## Biaxial strain in the (001) plane and the mean nearest-neighbour distance of HfO2 (P4_2/nmc)

At which biaxial strain in the (001) plane does the mean nearest-neighbour distance of HfO2 (P4_2/nmc) come to 2.024 Å, within 0.001 Å? The question is addressed by calculations with SCAN, carried out in VASP. Runs can be carried out at -1.5, -1, -0.5 and 0 %, and at no other settings.

For the first run, at 0 %, the value obtained is 2.035 Å. Given that stretching a crystal usually moves its atoms apart, and that the present value is too high, the setting -1 % follows. Its result is 2.024 Å. The result is close enough to the target value of 2.024 Å, so the search ends after two runs.